Calculations with PBEsol, run in VASP 6.6.1, were used to find the pressure that brings the entropy at 298 K of HfO2 (P4_2/nmc) to 19.4 J/(K·mol of atoms), allowing a deviation of 0.1 J/(K·mol of atoms). For this question the available runs cover 0, 2.5, 5 and 7.5 GPa only.

A first calculation at 0 GPa returns 20.3 J/(K·mol of atoms). Too high at the extreme setting, so the next run moves inward. At 2.5 GPa the result is 19.8 J/(K·mol of atoms). Taking a straight line through the previous two runs, the target falls at about 4.5 GPa, and the closest setting that can be used, 5 GPa, produces 19.4 J/(K·mol of atoms). With this the result falls inside the tolerance, so no further runs are needed.

The table that follows lists each of these runs in turn, in the order they were made.

```
pressure (GPa),entropy at 298 K (J/(K·mol of atoms))
0,20.3
2.5,19.8
5,19.4
```